This section asks one question. What thickness of a hydrogen-capped film with (110) faces gives SnC (zinc blende) a band gap of 2.43 eV, within 0.06 eV? Runs with PBE in GPAW settle it. The geometries come from an earlier relaxation with PBEsol. The calculations can be done at 3.6, 5.3, 7.1 and 8.9 Å only.

The search begins at 7.1 Å, with a result of 2.25 eV. This is too low. One run does not show which way to go. So a second run is made at 3.6 Å. It gives 3.22 eV. The target lies between the results at 3.6 Å and 7.1 Å. The next run is at 5.3 Å, between the two. It gives 2.40 eV. The result lies within the tolerance. No further runs are needed.